The aim is to find, among 12 crystals of space group R3m that contain antimony, one with an effective electron mass of 1.728 mₑ, within a tolerance of 0.070 mₑ. The calculations use PBE in VASP and are done one candidate at a time.

We already have the minimum direct gap of every candidate from earlier calculations. These values are:

\begin{tabular}{lr}
\hline
candidate & minimum direct gap (eV) \\
\hline
Al5Sb2As3 & 0.479 \\
Al2SbAs & 0.361 \\
Zr2Co2SbP & 1.040 \\
Tl3SbO3 & 1.785 \\
Zr2Rh2BiSb & 1.414 \\
AlBSbAs & 1.063 \\
Al7Sb3As4 & 0.474 \\
Al4SbAs3 & 0.606 \\
Zr2Co2BiSb & 1.006 \\
Al5BiSb4 & 0.703 \\
Al6InSb7 & 0.697 \\
Tl3SbTe3 & 0.668 \\
\hline
\end{tabular}

For crystals of space group R3m that contain antimony, earlier results suggest that a larger minimum direct gap usually comes with a larger effective electron mass, and the search follows this. The first candidate is Al4SbAs3, whose effective electron mass comes out at 0.099 mₑ. The value lies below the target. The next candidate, Zr2Rh2BiSb, has a larger minimum direct gap of 1.414 eV and yields 1.682 mₑ. That matches the target of 1.728 mₑ, so this crystal is the one sought.